The task is to find which of 10 crystals of space group Pmm2 has a band gap of 0.39 eV, within 0.06 eV. For this, the band gap of one candidate after another is calculated with G0W0@PBE, using ABINIT. The crystal structures used here had been relaxed beforehand with a different method, PBEsol.

The following table lists the mean atomic mass of each candidate, which is already known.

```
candidate  mean atomic mass (u)
MgHgTeSe                  107.9
AlInSbAs                   84.6
AlGaAsP                    50.7
CdHgPBr                   106.0
GaInAsP                    72.6
La2HSe2I                   93.9
MgPbTeSe                  109.5
CaMgAsI                    66.6
CaMgAsBr                   54.8
AlTlAsP                    84.3
```

From earlier results it is known that, for crystals of space group Pmm2, the band gap is mostly smaller when the mean atomic mass is higher. This rule, which is limited to crystals of space group Pmm2, is followed here.

The first candidate is CaMgAsI, for which a band gap of 2.02 eV is obtained.

This result is too high, so a crystal with a higher mean atomic mass is chosen next: MgPbTeSe, whose mean atomic mass is 109.5 u. It gives 0.42 eV.

With this crystal the target is reached, so no further candidates need to be calculated.